The task: find the pressure at which the volume per atom of YNbO4 (Cmmm) comes to 12.6 Å³, within 0.1 Å³. The runs use PBE in VASP. We may pick from 0, 3, 6 and 12 GPa. No other setting can be run.

The first run, at 0 GPa, gives 13.5 Å³. Here the result is too high. It is known that pressure lowers the volume per atom. Following this, we try 3 GPa. It yields 13.2 Å³. Still short of the target. Going further, to 6 GPa, gives 13.0 Å³. Draw a straight line through the last two results. It hits the target at about 12.0 GPa. We run the nearest setting, 12 GPa, and get 12.6 Å³. The result matches 12.6 Å³ within the tolerance. We stop here.